Question: which of 10 crystals of space group Imm2 that contain arsenic reaches a minimum direct gap of 1.271 eV, within 0.060 eV? I answer it one calculation at a time, with r2SCAN in VASP 6.6.1. The mean atomic mass is known in advance for all candidates:

| candidate | mean atomic mass (u) |
|---|---|
| Al2GaAs2P | 50.8 |
| Al3Ga2As4P | 55.1 |
| B3Sb2As | 58.5 |
| Ga5As4P | 67.9 |
| Ga3Sb2As5 | 82.7 |
| GaIn2As2P | 80.0 |
| Al3As2P | 43.6 |
| Ga2In3As5 | 85.9 |
| AlGa4As5 | 68.0 |
| In2BAsP2 | 62.9 |

For crystals of space group Imm2 that contain arsenic, I know from earlier results that the minimum direct gap is mostly smaller when the mean atomic mass is higher. I pick candidates accordingly. I begin with Al2GaAs2P and get a minimum direct gap of 2.089 eV. Too high. Moving to a higher mean atomic mass, the next choice is AlGa4As5 (68.0 u), which yields 1.232 eV. This crystal meets the target. Done after two runs.